Among 10 crystals that contain tungsten, we searched for one with a formation energy of −0.83 eV/atom to within 0.10 eV/atom. Each candidate was calculated in turn with LDA as implemented in SIESTA 5.4.2. The following table reports, for each candidate, the mean nearest-neighbour distance obtained in earlier calculations.

<table>
<tr><th>candidate</th><th>structure</th><th>mean nearest-neighbour distance (Å)</th></tr>
<tr><td>NbWMo2Se5S3</td><td>Pm</td><td>2.453</td></tr>
<tr><td>W4Te7Se</td><td>P3m1</td><td>2.693</td></tr>
<tr><td>ZrWO5</td><td>I4mm</td><td>1.860</td></tr>
<tr><td>W3MoO12</td><td>I4mm</td><td>1.825</td></tr>
<tr><td>WMo</td><td>P4/nmm</td><td>2.707</td></tr>
<tr><td>Hf2NbWO8</td><td>Pm</td><td>2.005</td></tr>
<tr><td>HfW2N</td><td>Cmmm</td><td>2.124</td></tr>
<tr><td>TaWS4</td><td>Cm</td><td>2.411</td></tr>
<tr><td>TiWO5</td><td>I4mm</td><td>1.838</td></tr>
<tr><td>TiWSi2</td><td>P-6m2</td><td>2.564</td></tr>
</table>

For crystals that contain tungsten, earlier results indicate that the formation energy is mostly higher where the mean nearest-neighbour distance is larger. The choice of candidates follows this trend. The first candidate was ZrWO5, with a formation energy of −2.86 eV/atom. To raise the result, the next candidate needed a larger mean nearest-neighbour distance. NbWMo2Se5S3, with 2.453 Å, gave −0.88 eV/atom. It is therefore the crystal that was looked for. The search required two runs.